Goal: a density of 6.545 g/cm³ (within 0.020 g/cm³) for ReMo3Se2S6 (Cm), to be reached by adjusting the biaxial strain in the (100) plane. All runs used PBE+D3(BJ) in VASP. We could run the calculations at -2.25, -1.5, -0.75 and 0 %, and at no other settings.

The series began at 0 %, with a result of 6.425 g/cm³.

So far the result was too low. It is known that stretching a crystal usually lowers its density. On that basis −1.5 % was chosen next. It gave 6.577 g/cm³.

The target lay between the results at −1.5 % and 0 %, so the next run was at −0.75 %, between them. It gave 6.500 g/cm³.

No setting met the target of 6.545 g/cm³. The neighbouring settings −1.5 % and −0.75 % bracketed it, but neither result was within the tolerance. The closest was −1.5 %, with 6.577 g/cm³. A straight line between the two results reached the target at about −1.19 %.

All runs described above are listed below in the order they were made.

\begin{tabular}{lr}
\hline
strain (\%) & density (g/cm³) \\
\hline
0 & 6.425 \\
-1.5 & 6.577 \\
-0.75 & 6.500 \\
\hline
\end{tabular}